A crystal with the target transverse speed of sound among crystals of two elements

Which of 11 crystals of two elements has a transverse speed of sound of 2.522 km/s, within 0.090 km/s? To answer this, I calculated the transverse speed of sound of one candidate after another with PBEsol in VASP 6.6.1.

Each candidate's mean nearest-neighbour distance was already available from earlier calculations. I list them here.

| candidate | structure | mean nearest-neighbour distance (Å) |
|---|---|---|
| Co3Pt | Cu3Au type | 2.549 |
| LiPt5 | P6/mmm | 2.694 |
| MgAu | CsCl type | 2.820 |
| InSe | Pnnm | 2.646 |
| SrPb3 | Cu3Au type | 3.493 |
| Co2P | antifluorite | 2.207 |
| La3Sn | Cu3Au type | 3.499 |
| ScTi | Pmma | 2.886 |
| CrB | I4_1/amd | 1.953 |
| B2S3 | P3_121 | 1.805 |
| Al3Pt | Pm-3n | 2.542 |

To choose among the candidates, I relied on earlier results for crystals of two elements: in these, the transverse speed of sound is mostly lower where the mean nearest-neighbour distance is larger.

For the first candidate, B2S3, the calculation gives 3.244 km/s.

The value is above the target. Moving to a larger mean nearest-neighbour distance, I calculated Co2P, whose mean nearest-neighbour distance is 2.207 Å, and found 3.965 km/s.

The result for Co2P moved away from the target, contrary to the rule of thumb, so the mean nearest-neighbour distance is clearly not the only factor. I continued the search from here. To bring the result down, I turned to MgAu, which has a larger mean nearest-neighbour distance of 2.820 Å. Its result is 1.765 km/s.

Drawing a straight line through the two most recent results gives a mean nearest-neighbour distance of roughly 2.609 Å. I therefore calculated InSe (2.646 Å), the nearest candidate left, and obtained 1.759 km/s.

Against the rule of thumb, InSe moved the result away from the target. The mean nearest-neighbour distance evidently does not determine the outcome alone, and the search continued. Since the result falls short of the target, the next candidate has a smaller mean nearest-neighbour distance. I took Al3Pt (2.542 Å) and obtained 2.533 km/s.

The search therefore ends here, with this crystal as the one sought.